**A target effective electron mass among crystals of four elements**

Which of 9 crystals of four elements reaches an effective electron mass of 0.69 mₑ, within 0.02 mₑ? To answer this, the effective electron mass is computed with PBE in GPAW 26.7.0 for one candidate at a time. Earlier calculations already provide the minimum direct gap for every candidate, and these values are collected in the following table.

```
candidate     structure  minimum direct gap (eV)
Ge5Te3SeS            Cm                     0.65
Na2MoSnO6           R-3                     2.39
BaSc2HfO6        P4/mmm                     1.62
Mg2Cd3HgTe6          Cm                     0.81
AlB3P2N2           P3m1                     0.69
KNa2SbBr6          P4/m                     0.88
Na3Ag3Au2Se4         Cm                     0.70
BaCaZr2O6         Fm-3m                     3.23
MgZnIn4O8         F-43m                     1.53
```

For crystals of four elements, a larger minimum direct gap has mostly been found together with a larger effective electron mass in earlier results. The search uses this to decide which candidate to calculate next.

The search starts with Mg2Cd3HgTe6, and the calculation gives 0.08 mₑ. This is too low, so the next candidate should have a larger minimum direct gap. The choice is Na2MoSnO6, whose minimum direct gap is 2.39 eV, and it gives 0.72 mₑ. This is too high, so the next candidate should have a smaller minimum direct gap. The choice is MgZnIn4O8, whose minimum direct gap is 1.53 eV, and it gives 0.21 mₑ. The result falls short of the target, so the search moves to BaSc2HfO6, whose minimum direct gap of 1.62 eV is larger. It gives 0.61 mₑ. The search finishes without success after four runs. The computed values, read together with the selection rule, narrow the expected minimum direct gap to the range from 1.62 eV to 2.39 eV, and no candidate that has not yet been run lies within it. The closest of the completed calculations was for Na2MoSnO6, which gave 0.72 mₑ.